Calculations with r2SCAN, run in VASP 6.6.1, are used to locate the thickness of a film with (0001) faces at which the density of states near the Fermi level of Lu (hcp) comes to 1.984 states/eV per atom, with a tolerance of 0.020 states/eV per atom. Relaxation of the crystal structures had been carried out with PBE before the present calculations. Calculations are available at 5.5, 10.9, 16.4 and 21.9 Å and at no other settings.

The first run, at 5.5 Å, gives 2.435 states/eV per atom. Too high a value from the first run, made at the end of the available range, leaves only one direction open. The next run therefore uses 10.9 Å and gives 2.298 states/eV per atom. Still short of the target after a step in the correct direction, the search continues at 16.4 Å, which gives 2.098 states/eV per atom. That step was in the right direction, though too short. Going on to 21.9 Å gives 1.976 states/eV per atom. That is close enough to the target of 1.984 states/eV per atom, so no further run is needed.